Finding the thickness of a film with (010) faces that gives ZnCd3Se2S2 (Cm) a desired electron affinity

Calculations with PBE in the unnamed code are used to determine the thickness of a film with (010) faces at which ZnCd3Se2S2 (Cm) reaches an electron affinity of 4.35 eV, allowing a deviation of 0.03 eV. Calculations are available only at 4.2, 6.3, 8.4 and 10.4 Å, so the answer can be given only in terms of these settings.

A first calculation at 6.3 Å gives a value of 4.10 eV.

The result falls short of the target, and because one run gives no indication of direction, a second run at 4.2 Å is needed. It returns 3.81 eV.

This moved the value away from the target, and the search therefore turns to the other side, at 8.4 Å, which yields 4.26 eV.

The direction was right but the step was too small, so the search moves on to 10.4 Å, where the result is 4.33 eV.

Since this agrees with the target of 4.35 eV within the tolerance, no further runs are needed.